We have 8 crystals of space group C2/m and want the one whose longitudinal speed of sound is 2.075 km/s, give or take 0.200 km/s. Each candidate is calculated separately with SevenNet-0 in SevenNet.

The volume per atom of every candidate is available from previous calculations, listed below.

\begin{tabular}{lr}
\hline
candidate & volume per atom (Å³) \\
\hline
Al8Co3 & 13.37 \\
Mg2Zn2SiSnO8 & 11.17 \\
Ba2SiN2Cl2 & 26.64 \\
InSbOF5 & 15.81 \\
Cs2Ni2PdSe4 & 28.51 \\
YSc2InN4 & 12.68 \\
Bi4AsIO4 & 20.57 \\
AlGa2Cu3O6 & 10.97 \\
\hline
\end{tabular}

A rule of thumb from earlier work on crystals of space group C2/m: where the volume per atom is larger, the longitudinal speed of sound is mostly lower. This guides the choice here.

Starting with InSbOF5, the result is 2.794 km/s. To bring the value down, the next candidate needs a larger volume per atom. That is Bi4AsIO4, with 20.57 Å³, which gives 2.896 km/s. The result for Bi4AsIO4 moved away from the target. The volume per atom is a guide here, not the whole story. We are above the target, so I chose Ba2SiN2Cl2, which has a larger volume per atom (26.64 Å³). The calculation gives 3.375 km/s. That goes against the rule of thumb: Ba2SiN2Cl2 is further from the target, so the volume per atom alone doesn't decide it. We are above the target, so I chose Cs2Ni2PdSe4, which has a larger volume per atom (28.51 Å³). The calculation gives 2.168 km/s. So this crystal is the one, found after four runs.